The aim here is to find the strain along [100] under uniaxial stress at which the uniaxial stress of BaSrTi2O6 (P4/mmm) comes to −2.951 GPa, within 0.600 GPa. Each step is an RPBE calculation run in SIESTA. Since calculations could be done at -2.4, -1.2, +1.2 and +2.4 % only, the question must be answered among these values.

The search opens with a run at −2.4 %, which gives −6.657 GPa. Because more stretching needs more tensile stress and the current value is too low, the search moves to −1.2 %. The result there is −3.293 GPa. Since this is within the tolerance of the target value, the search is complete after two runs.